The aim is to identify which of 15 point defects in crystals that contain nitrogen has a defect formation energy of 1.8 eV, to within 0.3 eV. The defect formation energy is calculated with PBEsol in VASP, one candidate at a time. Previous calculations have established the outward shift of the neighbours of each candidate. The table below presents these values.

\begin{tabular}{lrrr}
\hline
candidate & crystal structure & defect & mean outward shift of neighbours (Å) \\
\hline
Al2GaInN4 & P-42m & In vacancy, cell of 31 atoms & 0.04 \\
AlGa2N3 & I-4m2 & Al vacancy, cell of 29 atoms & 0.23 \\
In4AsPN2 & I-42m & P-on-As antisite, cell of 32 atoms & -0.06 \\
Ti2NbCN2 & P3m1 & C vacancy, cell of 23 atoms & 0.06 \\
HfTiNb2N4 & Pmm2 & Ti vacancy, cell of 31 atoms & 0.09 \\
Al3Ga2In3N8 & P3m1 & N vacancy (site 6 of 8), cell of 47 atoms & -0.06 \\
ZrTi4N5 & C2/m & Zr-on-Ti antisite (site 1 of 2), cell of 30 atoms & 0.06 \\
Ti4CN3 & Cmmm & N vacancy (site 2 of 2), cell of 31 atoms & 0.07 \\
BeSiN2 & I-42d & Si vacancy, cell of 31 atoms & 0.65 \\
AlGa5N6 & Cm & Ga vacancy (site 2 of 5), cell of 35 atoms & 0.17 \\
Ti2AlN & P6\_3/mmc & N vacancy, cell of 31 atoms & 0.05 \\
Nb2CN & P-3m1 & C-on-N antisite, +2\% biaxial strain in the (0001) plane, cell of 36 atoms & -0.01 \\
Al5AsP2N2 & R3m & N vacancy (site 1 of 2), cell of 29 atoms & 0.18 \\
HfNbCN & R3m & C vacancy, cell of 27 atoms & 0.10 \\
ZrMoN2 & P-6m2 & N vacancy, cell of 35 atoms & 0.01 \\
\hline
\end{tabular}

For point defects in crystals that contain nitrogen, previous results suggest that the outward shift of the neighbours and the defect formation energy tend to rise together: those with a larger outward shift of the neighbours mostly have a higher defect formation energy. This serves as a guide in the present search.

Starting with the Si vacancy in BeSiN2, the calculated defect formation energy is 9.0 eV. This value is too high, so a crystal with a smaller outward shift of the neighbours is considered next: the Al vacancy in AlGa2N3, whose outward shift of the neighbours is 0.23 Å. It gives 9.3 eV. Against the expected tendency, the Al vacancy in AlGa2N3 takes the value further from the target. Evidently, the outward shift of the neighbours does not determine the outcome on its own. Since the result exceeds the target, the next candidate is chosen with a smaller outward shift of the neighbours. This is the P-on-As antisite in In4AsPN2, with an outward shift of the neighbours of -0.06 Å, and its calculation yields -0.2 eV. To raise the result, a candidate with a larger outward shift of the neighbours is selected, namely the N vacancy in Ti2AlN (0.05 Å). It yields 5.1 eV. Drawing a straight line through the two most recent results, the target corresponds to an outward shift of the neighbours of roughly -0.02 Å. Among the candidates left, the C-on-N antisite in Nb2CN, with -0.01 Å, lies closest, and its calculation gives 1.6 eV. As this value is within the tolerance of the target, the search is concluded, and this crystal is the one sought.